## Target volume per atom of Mn5Si3 (P6_3/mcm): scan over biaxial strain in the (0001) plane

This search looked for the biaxial strain in the (0001) plane at which Mn5Si3 (P6_3/mcm) had a volume per atom of 10.501 Å³, within 0.040 Å³. All runs used r2SCAN in VASP. Only the settings -3, -1.5, 0, +1.5 and +3 % were accessible to the calculations.

The first run, at 0 %, gave 10.928 Å³. So far the value had been too high. It is established that stretching a crystal usually gives it more volume, so -1.5 % was chosen for the next run, and it gave 10.712 Å³. A linear estimate from the last two runs put the target at about -3.0 %, so we ran at -3 %, the closest setting available. It gave 10.522 Å³. This was close enough to the target, and we stopped the search at that point.

Below, the runs are listed in the order they were made.

| strain (%) | volume per atom (Å³) |
|---|---|
| 0 | 10.928 |
| -1.5 | 10.712 |
| -3 | 10.522 |